The question here is at which share of Ag replaced by Cu the density of AgBr (rock salt) reaches 6.014 g/cm³, within 0.010 g/cm³. I answered it with GFN1-xTB calculations in tblite 0.8.0. Keep in mind that we can run it at 0, 25, 50, 75 and 100 %, and at no other setting.

I started at 50 %, which gave 6.063 g/cm³. That is too high, and from one run alone it isn't clear which way to go, so the second run was at 25 %. It gave 6.131 g/cm³.

Going by a straight line through the last two points, the target should be reached near 68 %. The nearest available setting, 75 %, gave 6.007 g/cm³. This result is close enough to 6.014 g/cm³, so no further runs are needed. The search took three runs in total.